Tuning the effective electron mass of Al3B5N8 (Amm2) by pressure

The question is at which pressure the effective electron mass of Al3B5N8 (Amm2) reaches 0.52 mₑ, within 0.01 mₑ. I answer it with rev-vdW-DF2 calculations in Quantum ESPRESSO. Runs are available only at 0, 2, 4 and 6 GPa.

A first calculation at 2 GPa yields 0.54 mₑ. This is above the target, but one run alone does not show the trend. The second run, at 6 GPa, gives 0.82 mₑ. The change went the wrong way, so the next setting is 0 GPa, on the opposite side. It yields 0.52 mₑ. That is within tolerance, so I stopped there.